For SiGe3Sn2 (Imm2), the biaxial strain in the (001) plane giving a density of 5.079 g/cm³ within 0.004 g/cm³ is located by calculations with GFN1-xTB in tblite. Runs can be performed at -1, -0.5, 0, +0.5 and +1 %, and at no other setting.

At +1 %, the first run yields 5.038 g/cm³.

It is known that stretching a crystal usually lowers its density. As the value was too low, the search moved to +0.5 %, and the result was 5.058 g/cm³.

The linear estimate from the last two runs is about -0.03 %. The run is made at 0 %, the nearest available setting, and gives 5.079 g/cm³.

This is within the tolerance, and the search was stopped after three runs.